Screening crystals of two elements to match a target longitudinal speed of sound

Which of 12 crystals of two elements had a longitudinal speed of sound of 5.74 km/s, within 0.10 km/s? To find out, we calculated the longitudinal speed of sound of one candidate at a time, using PBEsol in GPAW 26.7.0. To guide the search, we used the mean atomic mass, which was already known for all candidates. The table below gives it.

```
candidate   structure  mean atomic mass (u)
AlPd3      Cu3Au type                    87
Sc3In      Cu3Au type                    62
ZnS         rock salt                    49
Pd3Sn      Cu3Au type                   109
CaB6            Pm-3m                    15
Ti3Zn      Cu3Au type                    52
NiO         rock salt                    37
InBr        CsCl type                    97
Al3Rh      Cu3Au type                    46
AlAs             Pa-3                    51
MnZn2          P4/mmm                    62
InF3             R-3c                    43
```

Among crystals of two elements, a higher mean atomic mass had mostly gone together with a lower longitudinal speed of sound in earlier results. This pattern helped us decide which candidate to try. We started with AlPd3. Its longitudinal speed of sound was 5.28 km/s. Too low. We moved to a crystal with a lower mean atomic mass and chose Sc3In, at 62 u. Its result was 4.96 km/s. Against the rule of thumb, Sc3In took us further from the target. This showed that the mean atomic mass alone did not decide the result, and the search went on. We were below the target. Following the rule of thumb, we tried AlAs, whose mean atomic mass of 51 u is lower. The result was 5.64 km/s. Since this matched the target of 5.74 km/s closely enough, we had found the crystal we wanted.